At what pressure does BiP3Te4Se2 (Imm2) attain a lattice parameter a of 3.950 Å, to within 0.006 Å? Calculations with r2SCAN in VASP are used to answer this. Within this study, a crystal can be evaluated at 0, 2, 4 and 6 GPa only.

The initial setting is 0 GPa. This gives 4.014 Å. So far the value is too high. It is known that pressure usually shortens the lattice parameters. The search therefore moves to 4 GPa, and the result is 3.954 Å. The target of 3.950 Å is thereby met within the tolerance, and the search stops here.